Picking one of the crystals that contain aluminium by its band gap

The search covers 13 crystals that contain aluminium, looking for a band gap of 3.5 eV within 0.2 eV. I calculated the band gap for one candidate at a time, with PBE0@PBE in GPAW. For the crystal structures, a relaxation with another method, PBE, was done first.

The mean atomic mass of every candidate was known beforehand. Here it is:

```
candidate   structure  mean atomic mass (u)
AlPO4             I-4                 20.33
GaAlP2         Pmc2_1                 39.66
YAl2GaO6          R32                 30.86
Al5GaP6          P31m                 32.54
GaAlP2            R3m                 39.66
Al2SbP            R3m                 51.67
AlPO4            P2_1                 20.33
Al2InAs2P        Imm2                 58.27
Al6SbAs2P3         C2                 43.87
Y5Al3O12          P-1                 35.87
LaLuAl2O6        Pmma                 46.38
Al7GaN8          P3m1                 23.17
Al2GaInN4          P1                 36.82
```

For crystals that contain aluminium, earlier results suggest a trend: the mean atomic mass and the band gap tend to move in opposite directions, so those with a higher mean atomic mass mostly have a smaller band gap. This guides which one to pick.

1. Starting with Al2SbP, the calculated band gap is 1.6 eV.
2. That is too low, so the next candidate should have a lower mean atomic mass: Al6SbAs2P3, with a mean atomic mass of 43.87 u. It gives 2.3 eV.
3. From a linear estimate based on the last two results, a mean atomic mass of about 30.50 u is needed. Among the remaining crystals YAl2GaO6, at 30.86 u, is nearest to that. It gives 6.2 eV.
4. That is too high, so the next candidate should have a higher mean atomic mass: GaAlP2 (Pmc2_1), with a mean atomic mass of 39.66 u. It gives 2.8 eV.
5. A straight line through the last two results puts the target at a mean atomic mass of about 37.85 u. Of the crystals left, Al2GaInN4 comes nearest (36.82 u), and it gives 3.6 eV.

This crystal is the answer, since its result is within the tolerance of the target.